Calculations with PBE in VASP 6.6.1 are used to find the biaxial strain in the (010) plane that brings the density of SnPb5Se6 (P2/m) to 7.661 g/cm³, within 0.010 g/cm³. Calculations are available only at the following settings: -0.8, 0, +0.8 and +1.6 %.

The first run, at +0.8 %, gives 7.510 g/cm³. Because stretching a crystal usually lowers its density and the value so far is too low, 0 % is the setting to try next. It gives 7.590 g/cm³. Drawing a straight line through the last two results puts the target near -0.71 %. At -0.8 %, the nearest setting, the value is 7.665 g/cm³. With this value inside the tolerance, the search is complete after three runs.